# The strain along [001] under uniaxial stress that gives SnPbTeSe (P4/mmm) a chosen density

This search looks for the strain along [001] under uniaxial stress that brings the density of SnPbTeSe (P4/mmm) to 6.975 g/cm³. A deviation of up to 0.010 g/cm³ is accepted. All runs use r2SCAN in VASP 6.6.1. Only the settings -1.5, 0, +1.5 and +3 % were available for the runs.

The starting point is -1.5 %. It gives 7.155 g/cm³. The result so far is too high. It is known that stretching a crystal usually lowers its density. The next run therefore uses 0 %. It gives 7.063 g/cm³.

A straight line through the last two runs reaches the target at about +1.4 %. The nearest available setting is +1.5 %. It gives 6.973 g/cm³. The result is within the tolerance. No further runs are needed.